The question is which of 11 sheets that contain selenium reaches an electron affinity of 5.101 eV, give or take 0.040 eV. Each candidate gets its own r2SCAN+rVV10 calculation in VASP. For the structures, we started from ones relaxed with PBE+D3(BJ). Earlier calculations give us the band gap for each candidate, listed here:

```
candidate                       form  band gap (eV)
HfSeS                       3 layers            0.9
Pt2Se3S                 single layer            0.4
Sb2TeSe2                    2 layers            0.6
Bi2Se2S                     3 layers            0.6
Hf2TeSe3                    2 layers            0.1
In2TeSe                     2 layers            1.2
TiSn3Se8                    2 layers            0.4
Bi2Se3       turned 180°, Se over Se            1.0
ZrHfSe4                     3 layers            0.6
MnBi2Te2Se2                 2 layers            1.1
ZrHf3Se8                    2 layers            0.7
```

For sheets that contain selenium, a larger band gap has mostly gone with a smaller electron affinity in earlier results, so that's a useful guide here. The first candidate is ZrHfSe4, which gives 5.238 eV. The value being too high, the search turns to ZrHf3Se8, which has a larger band gap (0.7 eV). Its calculated value is 5.144 eV. Since the result is above the target, we pick Bi2Se3 with its larger band gap of 1.0 eV. That gives 4.989 eV. A straight line through the last two results puts the target at a band gap of about 0.8 eV. The closest remaining candidate is HfSeS, at 0.9 eV, and it gives 5.135 eV. This crystal fits, and the search ends after four runs.